## Tuning the density of In7Cu2Ag2Au (P2) by adjusting the biaxial strain in the (001) plane

The question here is at which biaxial strain in the (001) plane the density of In7Cu2Ag2Au (P2) reaches 9.26 g/cm³, within 0.01 g/cm³. We answer it with r2SCAN calculations in VASP. The available settings for this search are -3, -2, -1 and 0 %, so the answer has to be taken from these alone.

A first calculation at 0 % gives a value of 9.05 g/cm³.

Because stretching a crystal usually lowers its density, a result that is too low tells us which side of the range to try next. We therefore choose −2 % and obtain 9.14 g/cm³.

The direction was right and the step too short. A run further on, at −3 %, gives 9.25 g/cm³.

This is within the tolerance of the target, so the search ends here.